### Crystals that contain cadmium screened by formation energy

The task: among 11 crystals that contain cadmium, find one whose formation energy is -1.976 eV/atom, within 0.070 eV/atom. We run PBE in VASP 6.6.1 for one crystal at a time.

First, the mean nearest-neighbour distance of every candidate. Earlier calculations give these values:

```
candidate	structure	mean nearest-neighbour distance (Å)
Cd3PbTe2Se2	Pm	2.772
Zn3CdO4	P-43m	2.040
Cd6TeSe3S2	Cm	2.646
V2Cd2O7	C2/m	1.821
ZnCd2Hg2Te5	R3m	2.812
CdSn2Se3	P-3m1	2.961
Cd2SiO4	I4/mmm	1.956
LiCdPO4	I-4	1.718
ZnCd4O5	I4/mmm	2.263
CdBi2O6	Pmn2_1	2.151
CdAs2	Pna2_1	2.518
```

Earlier results give us a rule of thumb for crystals that contain cadmium. When the mean nearest-neighbour distance is larger, the formation energy is mostly higher too. This guides which candidate we try.

1. We start with CdBi2O6. The result is -0.781 eV/atom.
2. That is too high. So next we pick a crystal with a smaller mean nearest-neighbour distance: LiCdPO4, at 1.718 Å. It gives -2.062 eV/atom.
3. The linear estimate from the last two results is a mean nearest-neighbour distance of about 1.747 Å. V2Cd2O7, at 1.821 Å, is the nearest one left. Its result is -1.982 eV/atom.

The calculation for V2Cd2O7 gives -1.982 eV/atom, which meets the target. The search took three runs.